I want to find the strain along [010] under uniaxial stress at which SiGeO4 (Cmmm) has a band gap of 3.54 eV, within 0.01 eV. For this, I run r2SCAN calculations in GPAW. The geometries had been relaxed with PBEsol before I ran these calculations. I can run the calculations only at the following settings: 0, +1, +2 and +3 %.

Run 1 is at 0 %. It gives 3.83 eV. I began at the extreme setting of the range. That result was above the target, which leaves only the settings on one side. With +1 % I get 3.73 eV.

Drawing a straight line through the last two runs puts the target at roughly +2.9 %. I take +3 %, the nearest available, and get 3.54 eV. The result lies within the tolerance. I end the search after three runs.